Tuning the band gap of ZrTiO4 (I-4m2) by biaxial strain in the (001) plane

At which biaxial strain in the (001) plane does the band gap of ZrTiO4 (I-4m2) reach 3.383 eV, within 0.020 eV? HSE06 calculations in VASP 6.6.1 are used to find out. The geometries come from a prior relaxation with PBE. Runs are restricted to 0, +1.5, +3 and +4.5 %, with no intermediate settings possible.

Starting from +1.5 % gives 3.486 eV. The result is above the target. A run at 0 % shows which way to move, giving 3.609 eV.

A linear estimate from the last two points gives about +2.8 %. The closest setting available, +3 %, gives 3.384 eV. With the result this close to 3.383 eV, within the tolerance, no further runs are needed. The search took three runs.